Search for a target effective hole mass among crystals of space group P3m1

Which of 11 crystals of space group P3m1 has an effective hole mass of 1.25 mₑ, to within 0.04 mₑ? The effective hole mass is obtained candidate by candidate from PBEsol calculations in VASP 6.6.1. Values of band gap for the candidates, obtained in earlier calculations, are collected in the table below.

<table>
<tr><th>candidate</th><th>band gap (eV)</th></tr>
<tr><td>Mg2Cd2TeS3</td><td>0.333</td></tr>
<tr><td>Cd2PbSe3</td><td>0.830</td></tr>
<tr><td>Ga4As3P</td><td>0.633</td></tr>
<tr><td>Y2AsN</td><td>1.096</td></tr>
<tr><td>Al5In3As8</td><td>0.559</td></tr>
<tr><td>LaGdO3</td><td>3.296</td></tr>
<tr><td>Mg3Te2S</td><td>1.601</td></tr>
<tr><td>Hf2SnPb3O9</td><td>2.966</td></tr>
<tr><td>YGa4BN6</td><td>1.576</td></tr>
<tr><td>Zn6Cd2Se3S5</td><td>0.767</td></tr>
<tr><td>KLiS2</td><td>1.366</td></tr>
</table>

In earlier work on crystals of space group P3m1, crystals with a larger band gap were mostly found to have a larger effective hole mass. The search uses this tendency to select candidates.

The initial calculation, for Mg2Cd2TeS3, yields 0.28 mₑ.

The value lies below the target. The search therefore moves to Hf2SnPb3O9, with a larger band gap of 2.966 eV, and obtains 0.87 mₑ.

As the result falls short of the target, the next candidate has a larger band gap. This is LaGdO3, at 3.296 eV, which gives 1.26 mₑ.

This crystal thus meets the target of 1.25 mₑ within the tolerance and ends the search after three runs.